We look for the pressure at which ZrAs (P6_3/mmc) has a volume per atom of 18.517 Å³, within 0.100 Å³. All runs use r2SCAN in VASP 6.6.1. Calculations can be run at 0, 4, 8 and 16 GPa and at no other settings.

The first run, at 0 GPa, gives 20.498 Å³. It is known that pressure lowers the volume per atom. With the value too high, the next setting is 8 GPa, and it gives 19.370 Å³. A straight line through the last two results meets the target at about 14.0 GPa, so we run at the nearest available setting, 16 GPa, and get 18.493 Å³. The target, 18.517 Å³, is met within tolerance. Search complete.